### Au (fcc): biaxial strain in the (111) plane needed for a given in-plane stress

At which biaxial strain in the (111) plane does Au (fcc) have an in-plane stress of −1.370 GPa? Tolerance 0.300 GPa. Runs use EAM in LAMMPS 22 Jul 2025. We can compute at -1.5, -0.75, +0.75 and +1.5 % and at no other settings.

Run 1, at +1.5 %, gives 2.678 GPa.
So far the value is too high. We know that more stretching needs more tensile stress. That points to +0.75 %, which gives 1.410 GPa.
From a straight line through the last two results: about −0.89 %. Nearest setting, −0.75 %, gives −1.559 GPa.
This meets the target of −1.370 GPa. Done after three runs.